The question is at which biaxial strain in the (110) plane the density of GaN (rock salt) reaches 7.25 g/cm³, within 0.02 g/cm³. I answered it with PET-OMat-S calculations in UPET 0.3.1. We can only run at -1.5, -0.75, 0, +0.75 and +1.5 %, which means the closest match among those is the best we can report.

I started at 0 % and got 7.12 g/cm³. The value so far is too low. Since stretching a crystal usually lowers its density, the next setting to try is −1.5 %, which gave 7.28 g/cm³. The target lies between the results at −1.5 % and 0 %, so the next run is at −0.75 %, in between. It gives 7.20 g/cm³. So the search ends without a match. The results for −1.5 % and −0.75 % bracket 7.25 g/cm³, but both are outside the tolerance. The nearest is −1.5 % at 7.28 g/cm³, and a linear interpolation suggests the target would be reached at about −1.22 %.